### Screening crystals that contain tantalum for a target density of states near the Fermi level

I search 12 crystals that contain tantalum for a density of states near the Fermi level of 0.410 states/eV per atom, within 0.020 states/eV per atom, calculating each candidate in turn with SCAN+rVV10 in VASP 6.6.1. Before these calculations, I relaxed the crystal structures with r2SCAN. Below, each candidate is listed with its mean atomic mass, which I already have.

```
candidate         mean atomic mass (u)
ZrTiTaSi6 (P2)                    54.3
Ti2TaBi (P4/mmm)                 121.4
ZrTaAlC (P-6m2)                   77.8
HfTaAlC (P-6m2)                   99.6
ZrTaMoSi6 (P2)                    59.6
TiTaAlC (P-6m2)                   67.0
Ta2W4Mo (R-3m)                   170.5
ZrTaNbSi6 (P2)                    59.3
TaAlMoC (P-6m2)                   79.0
ZrTaVSi6 (P2)                     54.6
Ta6Nb (R-3)                      168.4
Ta5RuW4 (P4/mmm)                 174.1
```

The choice follows what earlier results show for crystals that contain tantalum, namely that the density of states near the Fermi level tends to rise with the mean atomic mass.

My first run is for Ti2TaBi, and the result is 0.792 states/eV per atom. Above the target. A crystal with a lower mean atomic mass comes next, ZrTaMoSi6 with 59.6 u, giving 0.279 states/eV per atom. A straight line through the last two results puts the target at a mean atomic mass of about 75.4 u. Of the candidates left, ZrTaAlC comes nearest, with 77.8 u, and it gives 0.365 states/eV per atom. From the last two results, a linear estimate puts the target at a mean atomic mass of about 87.3 u. Among the remaining crystals, TaAlMoC is closest with 79.0 u. It gives 0.404 states/eV per atom. This is the crystal I was looking for, so the search ends here.